## The maximum zone-centre phonon frequency without LO shift of crystals of two elements: a search for a target value

We have 10 crystals of two elements. We want one with a maximum zone-centre phonon frequency without LO shift of 283 cm⁻¹, give or take 4 cm⁻¹. Each candidate is calculated in turn, using MS2 in VASP 6.6.1. Before we start, here is the volume per atom of each candidate, taken from earlier calculations.

| candidate | structure | volume per atom (Å³) |
|---|---|---|
| GePb | zinc blende | 31.633 |
| GeSn | zinc blende | 28.631 |
| LaTe | rock salt | 33.193 |
| TiAl | P4/mmm | 16.018 |
| Mg2Si | antifluorite | 20.961 |
| ScAs | zinc blende | 28.561 |
| InAs | zinc blende | 28.371 |
| Mg2Ge | antifluorite | 21.498 |
| TiGe | zinc blende | 24.586 |
| CaSe | rock salt | 26.284 |

Among crystals of two elements, a larger volume per atom mostly goes with a lower maximum zone-centre phonon frequency without LO shift. This guides our choice.

First up: InAs. We get a maximum zone-centre phonon frequency without LO shift of 208 cm⁻¹. Since the value is too low, a crystal with a smaller volume per atom is chosen next. This is Mg2Ge, with 21.498 Å³, and it gives 255 cm⁻¹. A linear estimate gives a volume per atom of about 17.403 Å³. We choose TiAl, whose volume per atom of 16.018 Å³ is the closest remaining. The calculation gives 307 cm⁻¹. Above the target, so the next candidate should have a larger volume per atom. Mg2Si, at 20.961 Å³, gives 285 cm⁻¹. This crystal is the one we were looking for.